Which biaxial strain in its plane gives Bi4Te3S3 (single layer) a mean nearest-neighbour distance of 2.8542 Å, within 0.0010 Å, is determined here by calculations with PBEsol in GPAW 26.7.0. Runs could be performed at 0, +0.8, +1.6 and +2.4 % and at no other settings.

A first calculation at +0.8 % gives 2.8472 Å. The value so far was too low. Since stretching a crystal usually moves its atoms apart, the next run moved to +2.4 %, which gave 2.8620 Å.

The last two runs, joined by a straight line, point to about +1.56 %. The closest available setting, +1.6 %, gives 2.8545 Å. The result falls within the tolerance, which concluded the search.